**Screening crystals of two elements for a given density**

The search covers 9 crystals of two elements, with the goal of a density of 20.00 g/cm³ to within 0.30 g/cm³. Candidates are calculated one by one with PBE as implemented in VASP 6.6.1. For all candidates, the mean atomic mass is available in advance, as shown below.

```
candidate	structure	mean atomic mass (u)
NaV	R-3m	37
HgS2	I4/mmm	88
Zr3H2	R-3m	55
AlRu2	I4_1/amd	76
NaBe4	Pm-3m	12
SnAs2	fluorite	90
TiC3	ReO3 type	21
Si3B4	P6_3/m	18
RhIr4	Cmcm	174
```

Earlier results for crystals of two elements show that those with a higher mean atomic mass mostly have a higher density. This guides the choice of candidates.

For the first candidate, AlRu2, the calculated density is 8.37 g/cm³.

This is too low, so the next candidate should have a higher mean atomic mass: SnAs2, with 90 u. It gives 5.78 g/cm³.

Contrary to the rule of thumb, SnAs2 gives a value further from the target. This shows that the mean atomic mass does not decide the outcome alone, and the search goes on. Because the last result is too low, the search moves to a crystal with a higher mean atomic mass, namely RhIr4 (174 u). The result is 20.03 g/cm³.

That result is within the tolerance, so this is the crystal that was sought.